We look for the pressure at which Si3GeO8 (Immm) has a lattice parameter b of 6.0344 Å, within 0.0030 Å, using rigid-ion Morse in LAMMPS. Keep in mind that runs can be done only at 0, 2, 4, 6 and 8 GPa.

We start at 0 GPa and obtain 6.0679 Å.

Because pressure usually shortens the lattice parameters, a value that is too high calls for 4 GPa next. This run gives 6.0336 Å.

This result is close enough to 6.0344 Å, so we stop here.